In this exercise we search among 10 crystals that contain cobalt for one whose longitudinal speed of sound is 7.0 km/s within 0.1 km/s. Each candidate is calculated in turn with PET-MAD-S 1.6 in UPET 0.3.1. The table below lists, for each candidate, the volume per atom obtained in earlier calculations.

```
candidate	volume per atom (Å³)
Al2CoRu (P4/mmm)	12.4
Al2CoRu (Heusler)	12.3
CoSi (P2_13)	10.5
GaCo2CuO4 (C2/m)	10.0
NaCo2AgO4 (C2/m)	9.9
Al4Co3Ru (Im-3m)	11.9
Na2AlCoO4 (C2/m)	9.3
CoSi2 (fluorite)	12.5
CoPtSeO (R3m)	13.6
CoPdSeO (R3m)	13.8
```

Earlier results for crystals that contain cobalt show that volume per atom and longitudinal speed of sound mostly move in opposite directions, so that a larger volume per atom tends to go with a smaller value of longitudinal speed of sound. We use this to guide the choice among the candidates. First we calculate Al2CoRu (Heusler) and obtain a longitudinal speed of sound of 7.2 km/s. Since the result is too high, we choose CoSi2, whose volume per atom of 12.5 Å³ is larger. The calculation gives 7.0 km/s. We have therefore found the crystal we were looking for, after two runs in total.